# Pressure and the volume per atom of TiWCN (P3)

Calculations with PBE in VASP 6.6.1 show at which pressure the volume per atom of TiWCN (P3) comes to 10.832 Å³, within 0.020 Å³. Only the settings 0, 2.5, 5 and 10 GPa are available for runs.

We start at 0 GPa. The result is 10.945 Å³.

The current result is too high. Because pressure lowers the volume per atom, the search turned to 2.5 GPa, which gave 10.840 Å³.

The result lies within the tolerance. No further runs are needed.